Which of 13 crystals of space group C2 that contain oxygen comes to an effective hole mass of 0.4 mₑ, within 0.1 mₑ? Calculations with PBE in the unnamed code, made one candidate at a time, answer this. The table below lists the band gap of each candidate, taken from earlier calculations.

```
candidate      band gap (eV)
ScInGe2O7                2.8
ZnSi2SnO7                3.0
MgZn3Cd2O6               0.6
Mg2Zn3CdO6               1.1
NaLi3Al4O8               4.3
Si2GeCO8                 4.5
LaYTa2O8                 4.1
Sc2TaNbO8                3.3
HfSi4Ge2SnO16            3.7
MgSi2GeO7                3.7
SrCdAg4O4                0.5
SrAg4PbO4                1.8
Zr2HfTiSi4O16            2.4
```

In earlier results for crystals of space group C2 that contain oxygen, those with a larger band gap mostly had a larger effective hole mass. I relied on this when choosing the next candidate.

I began with Sc2TaNbO8, which gave 2.3 mₑ. This is too high, so I turned to a crystal with a smaller band gap: MgZn3Cd2O6, whose band gap is 0.6 eV. It gave 0.4 mₑ. Its value matches the target of 0.4 mₑ within the tolerance, so this is the crystal I was looking for.